Calculations with r2SCAN in VASP 6.6.1 are used to find the pressure at which the Fermi velocity of HfWCN (R3m) comes to 6.65 ×10⁵ m/s, within 0.02 ×10⁵ m/s. Before the values were calculated, the structures were relaxed with PBE. Runs are possible at 0, 5, 10 and 15 GPa and at no other settings.

A first run was made at 0 GPa, giving 6.48 ×10⁵ m/s. The first run was made at an end of the available range, and the value obtained was too low. Only settings on one side therefore remain, and 10 GPa is used next. A value of 6.81 ×10⁵ m/s is obtained.

The linear estimate based on the last two runs is about 5.2 GPa. Since 5 GPa is the nearest available setting, it was chosen, giving 6.65 ×10⁵ m/s. As the target is reached within the tolerance, the search is stopped. Three runs were made in all.